We looked for a crystal with a volume per atom of 22.67 Å³, give or take 0.20 Å³, among 15 crystals of space group Pm that contain arsenic. Candidates were calculated one by one with GFN1-xTB in tblite. Here is the mean atomic mass of every candidate, known beforehand:

| candidate | mean atomic mass (u) |
|---|---|
| Al2AsP | 39.96 |
| AlGa5As5N | 63.68 |
| Al2In2AsP3 | 56.43 |
| In6AsP5 | 76.56 |
| Al8As3P5 | 37.22 |
| Ga10SbAsP8 | 57.09 |
| B2AsN | 27.64 |
| GaAlAs2 | 61.64 |
| In10SbAsP8 | 79.63 |
| Al7GaAs8 | 53.62 |
| Al4Ga4SbAs7 | 64.56 |
| Al10SbAsP8 | 35.71 |
| Ga5InAs3P3 | 65.09 |
| Ga3InAs2P2 | 66.97 |
| Al2Ga2As3P | 56.14 |

Since earlier results for crystals of space group Pm that contain arsenic show a higher mean atomic mass mostly going with a larger volume per atom, the search follows that pattern when choosing candidates.

A first calculation for Ga5InAs3P3 gives a volume per atom of 23.44 Å³.

That is too high, so next comes a crystal with a lower mean atomic mass: GaAlAs2, at 61.64 u. It gives 22.80 Å³.

That matches the target of 22.67 Å³, so the search ends here.